The minimum direct gap of 10 crystals that contain tin is calculated one by one with PW91 in SIESTA 5.4.2 until one comes within 0.100 eV of 1.500 eV.

For each candidate, the formation energy is already known from earlier calculations and is given below.

| candidate | formation energy (eV/atom) |
|---|---|
| Sr2TiSnO6 (Pmm2) | −2.77 |
| SrSnS2 (Pmm2) | −1.51 |
| Cs2Sn2Br3Cl3 (P-4m2) | −1.54 |
| MgSnO2 (R-3m) | −1.73 |
| ZrSnPb2O6 (R3m) | −2.06 |
| HfSnO4 (P-4m2) | −2.48 |
| MgSn2O5 (Cmcm) | −1.81 |
| Ba2ZrSnO6 (Fm-3m) | −2.96 |
| Ba2ZrSnO6 (P4/mmm) | −2.94 |
| Rb2SnF6 (P-3m1) | −2.84 |

Since earlier results for crystals that contain tin show that those with a higher formation energy mostly have a smaller minimum direct gap, the formation energy of each candidate offered a guide to where its minimum direct gap would lie.

The first result is that of Ba2ZrSnO6 (Fm-3m): 3.467 eV. With the value too high, a candidate with a higher formation energy follows. ZrSnPb2O6, whose formation energy is −2.06 eV/atom, gives 2.836 eV. This is above the target, and SrSnS2 is chosen next for its higher formation energy of −1.51 eV/atom. It yields 0.474 eV. The last two results, joined by a straight line, point to a formation energy of about −1.75 eV/atom. Running MgSnO2 (−1.73 eV/atom), the nearest remaining, gives 1.192 eV. A straight line through the last two results puts the target at a formation energy of about −1.82 eV/atom. Of the candidates left, MgSn2O5 comes nearest (−1.81 eV/atom), and it gives 1.452 eV. This is the crystal sought, since its result meets the target of 1.500 eV.